**Finding the biaxial strain in the (0001) plane that gives Mn2HgIr4Ge (R-3m) the wanted in-plane stress**

Using r2SCAN in the unnamed code, we search for the biaxial strain in the (0001) plane that gives Mn2HgIr4Ge (R-3m) an in-plane stress of −8.905 GPa, within 1.000 GPa. The settings available for the runs were -3, -1.5, +1.5 and +3 %, and no others.

Starting with −3 %, we get −12.447 GPa.

The value so far is too low. Since more stretching needs more tensile stress, the next setting should lie on the side that corrects this, so we try −1.5 %, which gives −6.187 GPa. The settings −3 % and −1.5 % are neighbours, and the target of −8.905 GPa lies between their results, yet neither result falls within the tolerance. The closer of the two is −1.5 %, with −6.187 GPa. A straight line between the two results reaches −8.905 GPa at about −2.2 %.